At what biaxial strain in the (001) plane does the volume per atom of SrF2 (fluorite) come to 15.63 Å³, within 0.04 Å³? Calculations with LDA in ABINIT 10.8.3 answer this. The available settings are limited to -1.5, 0, +1.5 and +3 %.

The first run, at 0 %, gives 15.10 Å³. Our current value is too low, and stretching a crystal usually gives it more volume. The search therefore moves to +1.5 %, which gives 15.37 Å³.

A straight line through the last two runs reaches the target at about +2.9 %. The nearest setting available is +3 %, which gives 15.65 Å³. That is within the tolerance, so the search ends here.